# Finding the biaxial strain in its plane at which PbCl2 (single layer) reaches a given mean nearest-neighbour distance

At what biaxial strain in its plane does the mean nearest-neighbour distance of PbCl2 (single layer) reach 2.9106 Å, to within 0.0020 Å? We answer this with calculations using PBEsol in GPAW. Only the settings 0, +1.5, +3 and +4.5 % are open to calculation, so the search proceeds over this list alone.

At 0 %, the starting point, the result is 2.8896 Å. At this stage the value is too low. It is known that stretching a crystal usually moves its atoms apart, and so the setting +3 % should bring the value closer to the target. The run gives 2.9093 Å. This meets the target: at +3 % the value is 2.9093 Å, after two runs in all.